We look for a crystal among 11 crystals of space group C2/m whose mean nearest-neighbour distance is 2.546 Å, to within 0.040 Å. Candidates are calculated one by one with MACE-MPA-0 in MACE. Each candidate's mean atomic mass is known in advance and appears in the table below.

```
candidate   mean atomic mass (u)
FeRuBi2O6                     67
Mg2Sn3O8                      41
Fe4NiPd2Pt                    86
CaMnTe2                       88
CaHfRu4Ge4                    91
WMo5                         111
BaMoP2O8                      35
Fe4Ni3                        57
AlGa2Au3O6                    71
Sc2Si2O7                      23
NaCrO2                        27
```

In earlier results for crystals of space group C2/m, the mean nearest-neighbour distance was mostly larger when the mean atomic mass was higher. The next candidate is chosen with this in mind.

The search begins with BaMoP2O8, and the result is 1.690 Å.

Too low. Moving to a higher mean atomic mass, the search takes CaHfRu4Ge4, at 91 u, which returns 2.546 Å.

The search therefore ends with this crystal.